**The electron affinity of films that contain oxygen: finding a match to a target**

The task: find which of 9 films that contain oxygen reaches an electron affinity of 6.2 eV, within 0.1 eV, calculating one candidate at a time with HSEsol in the unnamed code. These calculations use structures previously relaxed with PBEsol. For each candidate, the band gap is known from earlier calculations:

<table>
<tr><th>candidate</th><th>crystal structure</th><th>film</th><th>band gap (eV)</th></tr>
<tr><td>In2Ag3BiO6(010)</td><td>C2/m</td><td>15.3 Å</td><td>2.5</td></tr>
<tr><td>Sr2Fe2Se2OF2(100)</td><td>I4/mmm</td><td>4.0 Å</td><td>1.8</td></tr>
<tr><td>Hf2Ti2TeO7(100)</td><td>–</td><td>12 Å, Te at the surface</td><td>1.2</td></tr>
<tr><td>SiGeN2O(100)</td><td>P2_1</td><td>9.6 Å</td><td>4.4</td></tr>
<tr><td>ZrTiPb2O6(010)</td><td>Amm2</td><td>16.0 Å</td><td>3.4</td></tr>
<tr><td>MoO2(111)</td><td>–</td><td>8 Å, O at the surface</td><td>2.2</td></tr>
<tr><td>Ba6Sn3Pb3S4O14(100)</td><td>–</td><td>9 Å, S at the surface</td><td>1.0</td></tr>
<tr><td>NiWO4(001)</td><td>P2/c</td><td>9.8 Å</td><td>3.2</td></tr>
<tr><td>CuScO2(11-20)</td><td>P6_3/mmc</td><td>8.0 Å</td><td>3.4</td></tr>
</table>

For films that contain oxygen, earlier results link a larger band gap to lower values of electron affinity in most cases, which guides the choice of candidate.

The first result, for NiWO4(001), is 4.8 eV. The value is too low, so MoO2(111) is tried next for its smaller band gap of 2.2 eV. It gives 3.8 eV. MoO2(111) does not follow the rule of thumb: its result is further from the target. Other factors besides the band gap play a part, and the search continues. We are too low. A crystal with a smaller band gap should help. Ba6Sn3Pb3S4O14(100) has 1.0 eV and gives 6.3 eV. That meets the target of 6.2 eV, and the search stops after three runs.